To find the biaxial strain in the (001) plane at which AlFe2Sn (Heusler) has a Fermi velocity of 2.510 ×10⁵ m/s (within 0.004 ×10⁵ m/s), I ran PBEsol calculations in FLEUR. Only -2, -1, 0, +1 and +2 % are available as settings for the runs.

The first run is at 0 % and gives 2.535 ×10⁵ m/s. That is too high, and one run does not show which way to go, so the second run is at +2 %. It gives 2.497 ×10⁵ m/s. A linear estimate from the last two points puts the target near +1.3 %. The closest setting that can be run is +1 %, and it gives 2.512 ×10⁵ m/s. That result is within the tolerance of the target, which ends the search.